**Finding, among crystals of three elements, a crystal that meets a required band gap**

We seek, among 11 crystals of three elements, a crystal with a band gap of 4.4 eV to within 0.2 eV. Each candidate is calculated in turn with HSE06@PBE, using GPAW 26.7.0. Before these calculations were made, the structures had been relaxed with a different method, r2SCAN.

For guidance we have the mean atomic mass of each candidate, which is known in advance and given in the following table.

| candidate | structure | mean atomic mass (u) |
|---|---|---|
| ZrSO | P4/nmm | 46 |
| AlInP2 | P-4m2 | 51 |
| NaLiO2 | P6_3/mmc | 15 |
| KSrCl3 | P4/mbm | 47 |
| BiIO | Pnma | 117 |
| CsReO4 | I4_1/amd | 64 |
| AlIn2Sb3 | Imm2 | 104 |
| Zn3HgS4 | Pm | 66 |
| YGaO3 | P6_3/mmc | 41 |
| AlB3N4 | P6_3mc | 14 |
| Sr2SnS4 | Ama2 | 60 |

Earlier results for crystals of three elements show that those with a higher mean atomic mass mostly have a smaller band gap. This guides the choice among the candidates. We begin with AlInP2, for which the calculation gives 2.1 eV. This is too low, so a crystal with a lower mean atomic mass comes next: AlB3N4, whose mean atomic mass is 14 u. It gives 6.4 eV. A linear estimate through the last two points gives a mean atomic mass of about 31 u for the target. The remaining candidate closest to this is YGaO3, with 41 u, and the calculation gives 4.3 eV. The value lies within the tolerance, so this is the crystal the search was meant to find.